For BN (zinc blende), we want the share of B replaced by Al at which its maximum zone-centre vibration frequency equals 773 cm⁻¹ within 20 cm⁻¹. Runs with PET-OMAD-S in UPET settle this. Calculations were possible only at 0, 25, 50, 75 and 100 %.

Starting with 25 %, we get 1035 cm⁻¹. This is too high, but a single point does not show the direction, so we make a second run at 50 %. The result is 922 cm⁻¹. Going by a straight line through the last two runs, the target lies at about 83 %. So the next run is at 75 %, the nearest possible setting, which gives 774 cm⁻¹. The result is within the tolerance, so the search is complete after three runs in total.